## Biaxial strain in the (0001) plane as a control of the mean nearest-neighbour distance in ZnO (wurtzite)

We determine the biaxial strain in the (0001) plane at which the mean nearest-neighbour distance of ZnO (wurtzite) reaches 1.9900 Å, within 0.0007 Å, using PW91 calculations in VASP. Calculations are available only at -1.5, -1, -0.5 and 0 %.

The calculation at 0 %, the starting point, gives 1.9999 Å. It is known that stretching a crystal usually moves its atoms apart. As the result was too high, the search moved to −0.5 % and obtained 1.9960 Å. A straight line through the two most recent points meets the target near −1.27 %. The run at −1.5 %, the nearest possible setting, yields 1.9887 Å. The target lies between the results at −1.5 % and −0.5 %, so the next run is at −1 %, which lies between them. It gives 1.9922 Å. Between −1.5 % and −1 %, two adjacent settings, the result passes through 1.9900 Å without either run falling within the tolerance. The search thus ends without a match. The nearest result, 1.9887 Å, belongs to −1.5 %, and interpolation places the target at about −1.31 %.